**Determination of the biaxial strain in the (001) plane at which ScAlGaN3 (Imm2) attains a specified band gap**

The biaxial strain in the (001) plane at which the band gap of ScAlGaN3 (Imm2) reaches 1.734 eV, within 0.010 eV, is sought. It is determined by calculations with LDA in GPAW. Only the settings -1, 0, +1 and +2 % can be used for runs.

A first calculation is made at 0 %, with the result 1.563 eV.

The value is below the target, and the direction of change is not yet known, so +2 % is tried next. It gives 1.736 eV.

The result agrees with the target, 1.734 eV, to within the tolerance. The search is therefore stopped.